The aim is to find, among 12 crystals of two elements, a crystal whose band gap is 4.0 eV to within 0.3 eV. Each candidate is calculated in turn with QSGW using VASP 6.6.1. The geometries used here come from an earlier relaxation with r2SCAN.

Below are the candidates together with their mean atomic mass, which is known already.

```json
[
  {"candidate": "SrO (rock salt)", "mean atomic mass (u)": 51.81},
  {"candidate": "MgTe (NiAs type)", "mean atomic mass (u)": 75.95},
  {"candidate": "SiGe (P6_3mc)", "mean atomic mass (u)": 50.36},
  {"candidate": "AlN (rock salt)", "mean atomic mass (u)": 20.49},
  {"candidate": "ZnTe (zinc blende)", "mean atomic mass (u)": 96.49},
  {"candidate": "CaO (rock salt)", "mean atomic mass (u)": 28.04},
  {"candidate": "GeO2 (P3_121)", "mean atomic mass (u)": 34.88},
  {"candidate": "MgO (rock salt)", "mean atomic mass (u)": 20.15},
  {"candidate": "SiSe2 (I-42d)", "mean atomic mass (u)": 62.01},
  {"candidate": "SnO2 (rutile)", "mean atomic mass (u)": 50.24},
  {"candidate": "SiC (P6_3mc)", "mean atomic mass (u)": 20.05},
  {"candidate": "MgF2 (rutile)", "mean atomic mass (u)": 20.77}
]
```

In earlier results for crystals of two elements, those with a higher mean atomic mass have mostly had a smaller band gap, and this guides the choice here.

MgF2 was calculated first and gives a band gap of 13.8 eV.

Being too high, this calls for a candidate with a mean atomic mass that is higher. ZnTe, at 96.49 u, gives 2.9 eV.

As the result lies below the target, the search continues with SiSe2, where the mean atomic mass is lower at 62.01 u, and obtains 4.1 eV.

This is the one we were after, which ends the search after three runs.